# Screening crystals that contain copper by density

The goal here is to find, among 11 crystals that contain copper, a crystal with a density of 6.73 g/cm³, within 0.20 g/cm³. Each candidate is calculated separately with PBEsol in the unnamed plane-wave code. The following table shows the known mean atomic mass of each candidate.

| candidate | structure | mean atomic mass (u) |
|---|---|---|
| CuAu5Sn2 | Pmm2 | 161 |
| Y3Mg3CuAg2 | Amm2 | 69 |
| Ga2CoCu | Heusler | 65 |
| Co3Ni4Cu3 | P3m1 | 60 |
| Cu2GeO3 | Cm | 41 |
| Al2CuRh | C2/m | 55 |
| Ti2Al2Cu2PdPt | P-4m2 | 72 |
| CaCuAuSn2 | P1 | 108 |
| MgCu4P2 | P4_2/mnm | 49 |
| CuRh | P-3m1 | 83 |
| Cu3Ru | Cu3Au type | 73 |

We can narrow the search with a trend seen in earlier results for crystals that contain copper: those with a higher mean atomic mass mostly also have a higher density.

For Ga2CoCu, the first candidate, the calculated density is 8.92 g/cm³. That is too high. Moving to a lower mean atomic mass, we take MgCu4P2, whose mean atomic mass is 49 u. Its result is 6.06 g/cm³. From a linear estimate, a mean atomic mass of about 53 u should hit the target. Of the remaining crystals, Al2CuRh is closest at 55 u, and its result is 6.79 g/cm³. That is close enough to 6.73 g/cm³, and the search among the crystals is complete.